At which thickness of a film with (111) faces does the density of states near the Fermi level of NbCo3 (Cu3Au type) come to 1.38 states/eV per atom, to within 0.02 states/eV per atom? Calculations with PBEsol in VASP are used to find out. Runs are limited to 6.2, 8.3, 10.3 and 12.4 Å.

Run 1 at 10.3 Å gives 1.44 states/eV per atom. As the value is too high and one run gives no direction, a second calculation is performed at 6.2 Å, with the result 1.79 states/eV per atom.

Direction incorrect. The next run at 12.4 Å, on the other side, gives 1.39 states/eV per atom. This meets the target of 1.38 states/eV per atom within the tolerance, and the search stops here.